Among 14 crystals of space group C2/m, a crystal is sought whose density lies within 0.2 g/cm³ of 6.5 g/cm³. The density is obtained candidate by candidate from r2SCAN+rVV10 calculations in VASP 6.6.1.

The search can draw on the mean atomic mass, which is known for each candidate and listed below.

```
candidate	mean atomic mass (u)
InSe	96.9
CoC2S2N2	25.0
VPt2Te6	134.1
PtReS4	84.9
VPt2S6	70.4
PtWSe2S2	100.2
AgAuS2	92.2
WMo3N2	83.3
SnBiSbTe4	137.1
ZrSnSe4	87.6
Ti2WSe6	83.7
CoAsS3	46.0
Pb2OF2	93.7
VPt2Se6	101.7
```

Within crystals of space group C2/m, earlier results suggest that the density is mostly higher where the mean atomic mass is higher. The candidates are chosen with this in mind.

The search started from Pb2OF2, for which the calculated density is 8.0 g/cm³.

As the value is too high, the search moved to a lower mean atomic mass, taking VPt2S6 (70.4 u). The outcome was 6.4 g/cm³.

The result matches the target of 6.5 g/cm³, so this is the crystal that was looked for.